Calculations with r2SCAN+rVV10 in VASP 6.6.1, one candidate at a time, are used to find which of 13 crystals that contain silver has a mean nearest-neighbour distance of 2.12 Å, allowing 0.01 Å. The table below lists the mean atomic mass of each candidate, which is already known.

```
candidate      structure  mean atomic mass (u)
Ag2Te       antifluorite                 114.4
AgW3                Cmmm                 164.8
ZrZnAg2          Heusler                  93.1
Ca3Ag3AsP2         P-62m                  64.5
Ag3Ru         Cu3Au type                 106.2
AlCuAg2            I-4m2                  76.6
HfAg3         Cu3Au type                 125.5
CaAg2S2            P-3m1                  64.0
Ag2Te             P2_1/c                 114.4
CaAgAs             P-62m                  74.3
LaAgO3            P6_3cm                  59.0
V3Ag          Cu3Au type                  65.2
AgAsSe2             R-3m                  85.2
```

For crystals that contain silver, previous calculations show that those with a higher mean atomic mass usually also have a larger mean nearest-neighbour distance, and the search makes use of this trend.

First in line is ZrZnAg2, with a calculated mean nearest-neighbour distance of 2.83 Å.

That is too high, so the next candidate should have a lower mean atomic mass: LaAgO3, with 59.0 u. It gives 2.12 Å.

The result sits close enough to the target to settle the matter, and the search ends with this crystal after two runs.